Given 12 crystals of three elements, we look for one whose density equals 6.2 g/cm³ within 0.3 g/cm³, calculating candidates one by one with r2SCAN in VASP. For all candidates, the mean atomic mass is available beforehand:

| candidate | structure | mean atomic mass (u) |
|---|---|---|
| CdCu2I4 | I-42m | 107 |
| Y3NbO7 | Cmcm | 43 |
| ZrAlNi | P-62m | 59 |
| TaNb5N6 | P-6 | 61 |
| YAgSe2 | P2_12_12_1 | 89 |
| TiAl6Co | P-6m2 | 34 |
| Nb3WMo3 | R3m | 107 |
| TaNb2N3 | P-6m2 | 68 |
| Cs2ZrCl6 | Fm-3m | 63 |
| Mg4As2Se | P-6m2 | 47 |
| LiBiF6 | R-3 | 41 |
| LiVO2 | R-3m | 22 |

Among crystals of three elements, a higher mean atomic mass mostly goes with a higher density, according to earlier results. The search uses this rule.

We begin with Nb3WMo3 and obtain 10.4 g/cm³.

The result exceeds the target. We therefore choose Cs2ZrCl6, whose mean atomic mass is lower (63 u), and obtain 3.3 g/cm³.

From the last two results, a linear estimate gives a mean atomic mass of roughly 81 u. Among the candidates left, YAgSe2 is nearest with 89 u. The result is 5.9 g/cm³.

The result for YAgSe2, 5.9 g/cm³, satisfies the condition. The search ends after three runs.